The aim is to find the biaxial strain in the (0001) plane that brings the maximum zone-centre phonon frequency without LO shift of YB2 (P6/mmm) to 583.9 cm⁻¹, within a tolerance of 0.9 cm⁻¹. The calculations are carried out with PBE in GPAW. The accessible settings are limited to 0, +0.8, +1.6 and +2.4 %, and the answer is therefore confined to these values.

At +0.8 %, the result was 592.1 cm⁻¹. The value exceeds the target, and one run alone does not indicate the direction. A second run at +1.6 % gave 589.0 cm⁻¹. A straight line through the last two runs reaches the target at about +2.92 %. The nearest available setting, +2.4 %, gave 584.4 cm⁻¹. The target is thus met within the tolerance, and the search concludes.

All runs mentioned so far are summarised below, in the order they were made.

```
strain (%)  max. phonon at Γ, no LO shift (cm⁻¹)
0.8                                        592.1
1.6                                        589.0
2.4                                        584.4
```